## Choosing among crystals that contain tellurium to match a set band gap

We want to find, among 11 crystals that contain tellurium, one with a band gap of 0.95 eV, give or take 0.10 eV. Candidates are calculated one after another with GLLB-SC in GPAW 26.7.0. For the structures, we used geometries relaxed with PBE. The following table lists the candidates together with their mean atomic mass, known beforehand.

```
candidate,structure,mean atomic mass (u)
ZnCdTe2,I-42d,108.2
BeCd2TeSe2,P3m1,86.6
Zn3BeTe4,Cm,89.4
Zn4TeS3,Cm,60.7
BaMgTeS,R3m,80.3
SiGeTeS3,P1,54.1
Li2CuTeS3I,Cm,53.5
SrCaTeS,R3m,71.8
Cd3Te2Se,P3m1,111.9
Ge3TeSeS,P3m1,76.1
Mg4Te2SeS,Pm,57.9
```

Among crystals that contain tellurium, a higher mean atomic mass has mostly gone with a smaller band gap in earlier results. We use this to choose the next candidate. The search begins with BaMgTeS, giving 3.37 eV. Too high, then, so we look for a higher mean atomic mass and pick Cd3Te2Se (111.9 u). The result is 0.80 eV. The linear estimate from the last two results is a mean atomic mass of about 110.1 u. The closest remaining candidate is ZnCdTe2, at 108.2 u, which gives 1.44 eV. We have stopped the search here. The closest value we found was 0.80 eV, for Cd3Te2Se, whereas the results to date and the guiding rule put the mean atomic mass of the wanted crystal between 108.2 u and 111.9 u. None of the candidates not yet tried lies within that window.